# Search over biaxial strain in its plane for a chosen film height of RuCl2O (single layer)

Calculations with PET-MAD-S 1.6 in UPET are used to find the biaxial strain in its plane at which RuCl2O (single layer) has a film height of 3.27 Å, within 0.01 Å. Calculations can be performed at -1, 0, +1 and +2 % only.

A first calculation at +2 % gives 3.18 Å.

Only settings on one side of the first run remain, since that run sat at the end of the range and fell below the target. Running +1 % gives 3.21 Å.

The linear estimate from the last two runs is about -1.0 %. The run at -1 %, the closest available setting, gives 3.27 Å.

With this result inside the tolerance, the workflow finishes after three runs.